## Finding the biaxial strain in the (001) plane that gives Al2GaAs2P (Cm) the wanted band gap

This entry searches for the biaxial strain in the (001) plane at which the band gap of Al2GaAs2P (Cm) is 1.368 eV, allowing 0.010 eV. AM05 calculations in SIESTA supply the values. The structures used here come from earlier relaxations with PBEsol. For reference, the settings that can be run are -2.25, -1.5, -0.75 and 0 %. Values in between cannot be computed directly.

Starting at 0 %, the calculation gives 1.438 eV.

The starting point was the extreme setting, and the value it produced was too high. Because no setting lies further out, the remaining candidates are all on one side. Running -1.5 % gives 1.294 eV.

Linearly, the last two runs point to about -0.73 %. The run at -0.75 %, as close as the settings allow, gives 1.374 eV.

That is close enough to the target of 1.368 eV, and the search stops after three runs.